Which of these 9 films that contain oxygen has a work function of 4.1 eV, give or take 0.1 eV? We go through them one by one, computing the work function with PBEsol in VASP. To start with, this is the mean nearest-neighbour distance of each candidate from earlier calculations:

| candidate | crystal structure | film | mean nearest-neighbour distance (Å) |
|---|---|---|---|
| LiTaO3(010) | Cmcm | 7.5 Å | 1.86 |
| CrO2(100) | P4_2/mnm | 11.0 Å | 1.84 |
| Ir3RuO8(010) | Cmmm | 9.5 Å | 1.94 |
| RuO2(100) | P4_2/mnm | 6.7 Å | 1.91 |
| HfWO4(101) | P4/mmm | 5.7 Å | 2.08 |
| PtRhO4(010) | Cmmm | 12.8 Å | 1.96 |
| La2BiO2(101) | I4/mmm | 3.9 Å | 2.47 |
| V2CO(11-20) | R-3m | 8.8 Å | 1.97 |
| InCu3O2(100) | P2 | 13.6 Å | 1.90 |

What guides the choice is a trend in earlier results for films that contain oxygen: where the mean nearest-neighbour distance is larger, the work function is mostly smaller. First up is PtRhO4(010), which gives 6.6 eV. We're above the target, so we pick HfWO4(101), whose mean nearest-neighbour distance of 2.08 Å is larger. That gives 3.8 eV. We're below the target, so we pick V2CO(11-20), whose mean nearest-neighbour distance of 1.97 Å is smaller. That gives 4.0 eV. So this is the crystal we were looking for.